A search was made for the biaxial strain in its plane that brought the band gap of SbAsTe2S (single layer) to 0.613 eV, within 0.010 eV, using calculations with PBE in VASP. Runs were possible only at the following settings: -2, -1, 0, +1 and +2 %.

The first run, at 0 %, gave 0.780 eV. The value was above the target. To establish the direction of change, a second run was made at -2 %, and it gave 0.883 eV.

The direction of the last step was wrong. A run on the other side, at +1 %, gave 0.708 eV. A straight line through the last two results reached the target at about +2.6 %. The nearest available setting was +2 %, which gave 0.612 eV. This value satisfied the tolerance set for the target, and the search finished after four runs in total.

Every run mentioned above appears in the following table, arranged in the order of execution.

```
strain (%)  band gap (eV)
0                   0.780
-2                  0.883
1                   0.708
2                   0.612
```